We search 13 crystals of space group I-4 for a crystal whose Debye temperature is 183 K to within 10 K. Each candidate is calculated separately with PET-OMAD-S, using UPET.

The table below gives the mean nearest-neighbour distance for each candidate, taken from earlier calculations.

```
candidate   mean nearest-neighbour distance (Å)
Ag2AsPN4                                  1.847
Si2Ge4SnPb                                2.475
ZnGa2Te4                                  2.636
AlGaCu2Se4                                2.395
Si9C                                      2.130
ZnAg2GeTe4                                2.657
Si9Ge                                     2.356
ZnGa2S4                                   2.291
ZrSnS4                                    2.407
LiGa2CuTe4                                2.596
ZnGa2Se4                                  2.427
BaWMoPbO8                                 1.932
ZrZnCu2Se4                                2.420
```

The choice is guided by earlier results for crystals of space group I-4, in which a larger mean nearest-neighbour distance mostly goes with a lower Debye temperature.

The search begins with Si9Ge, for which the Debye temperature is 523 K. The result is too high. Going to a larger mean nearest-neighbour distance leads us to ZnAg2GeTe4 (mean nearest-neighbour distance 2.657 Å), with a result of 178 K. This crystal therefore meets the target of 183 K, and the search is complete.